Finding the biaxial strain in its plane that gives SnSb2Te4 (single layer) the wanted ionisation energy

Using VASP 6.6.1 with PBE, I searched for the biaxial strain in its plane at which the ionisation energy of SnSb2Te4 (single layer) comes to 4.798 eV, within 0.020 eV. The settings we could run are -1.2, 0, +1.2 and +2.4 %. Nothing in between was computed.

First run at 0 %: 4.957 eV. That's too high, and one run doesn't show which way to go, so the next is at +1.2 %. It gives 5.046 eV.

A linear estimate gives about -2.1 %. The closest available setting is -1.2 %, with 4.807 eV. Close enough to the target of 4.798 eV. Done after three runs.